Finding the strain along [001] under uniaxial stress that gives Y2ScIn3N6 (C2) a chosen band gap

At which strain along [001] under uniaxial stress does the band gap of Y2ScIn3N6 (C2) equal 1.751 eV, within 0.006 eV? Calculations with r2SCAN in VASP settle it. Settings are fixed in advance. They are 0, +0.8, +1.6 and +2.4 %, and runs are possible at these only.

The search starts at 0 %. The result is 1.790 eV. Run one sat at the edge of the available settings. It came out too high. The remaining candidates all lie on one side. Next is +1.6 %. Its value is 1.715 eV. The last two runs define a straight line. It meets the target near +0.83 %. The run is made at +0.8 %, the nearest setting, and gives 1.755 eV. The target is met. The search ends here, after three runs.